For La2AlFeO6 (P4/mmm), the pressure is varied until the lattice parameter c is within 0.01 Å of 7.62 Å. All runs use PET-OMat-S in UPET 0.3.1. Calculations are available only at 0, 5, 10 and 20 GPa.

The first run, at 0 GPa, gives 7.70 Å.

The current value is too high. Since pressure usually shortens the lattice parameters, the next setting is 5 GPa, which gives 7.62 Å. This value meets the target within the tolerance, and the search is finished after two runs.